This entry searches 10 crystals that contain indium for one with a mean nearest-neighbour distance of 2.9714 Å, within 0.0400 Å. Candidates are calculated one by one with SevenNet-0 in SevenNet.

The table lists the mean atomic mass of all candidates, known beforehand.

```
candidate   structure  mean atomic mass (u)
La2GaInO6         R-3                  55.8
In2Ni          I4/mcm                  96.1
TaIn        CsCl type                 147.9
Sc6InN7          C2/m                  34.5
BaSrIn2O5          Cm                  59.4
K2In2TeSO2       Pmm2                  62.4
InAgAu2         I-4m2                 154.2
Zn4AlInO7    P6_3/mmc                  39.6
AlIn2N3        Cmc2_1                  49.8
InBN2           P-4m2                  38.4
```

Trend for crystals that contain indium: higher mean atomic mass, mostly larger mean nearest-neighbour distance. Used to guide the search.

1. K2In2TeSO2 is calculated first. It gives 2.4122 Å.
2. That is too low. So the next candidate has a higher mean atomic mass: TaIn, with 147.9 u. It gives 2.9625 Å.

This crystal meets the target. Done.